# Search among crystals of space group P4/mmm for a prescribed density

Among 12 crystals of space group P4/mmm, one with a density of 9.5 g/cm³, within 0.2 g/cm³, is sought. The density is calculated for one candidate at a time at the PET-OMat-S level with UPET 0.3.1.

The table below lists the previously known mean atomic mass of each candidate.

| candidate | mean atomic mass (u) |
|---|---|
| SrTi2SnO6 | 39.8 |
| FeAuPd6 | 111.4 |
| VMoN2 | 43.7 |
| MoTe3O12 | 41.9 |
| BaZrFe2O6 | 43.6 |
| SrLi4Se2I2 | 58.6 |
| TaAl2Co | 73.5 |
| Mg2CoAg | 53.9 |
| TiTa2Co9 | 78.3 |
| AlInAs2 | 72.9 |
| MnFe6Ge | 57.8 |
| KGdRu2S6 | 59.1 |

Among crystals of space group P4/mmm, a higher density has mostly been found together with a higher mean atomic mass in earlier work. The selection is guided accordingly. Calculation of the first candidate, Mg2CoAg, gives 5.6 g/cm³. Since this result is too low, a crystal with a higher mean atomic mass is selected next: TiTa2Co9, with 78.3 u, which gives 11.0 g/cm³. The target is estimated at a mean atomic mass of about 71.5 u by a straight line through the last two points, and AlInAs2, with 72.9 u, is the closest remaining choice. It gives 5.7 g/cm³. Taking a straight line through the preceding two results, a mean atomic mass near 76.8 u is predicted. Among the remaining crystals, TaAl2Co (73.5 u) is nearest and yields 8.4 g/cm³. The wanted crystal could not be located among the candidates examined. It is inferred from the results and the governing rule that its mean atomic mass lies between 73.5 u and 78.3 u, a range in which no untried candidate is found. Across the four runs performed, the closest value, 8.4 g/cm³, was computed for TaAl2Co.